Calculations with MACE-MPA-0, run in MACE 0.3.16, are used to find the biaxial strain in the (100) plane that brings the volume per atom of Ti3TaSi4 (Pmmm) to 15.20 Å³, allowing 0.03 Å³ either way. The calculations can only be run at a fixed set of settings, however: -2.4, -1.2, 0, +1.2 and +2.4 %.

Starting at 0 %, we obtain 14.84 Å³.

Because stretching a crystal usually gives it more volume, a value that is too low points towards +2.4 %. Running that setting yields 15.19 Å³.

That is within the tolerance, so the search stops here.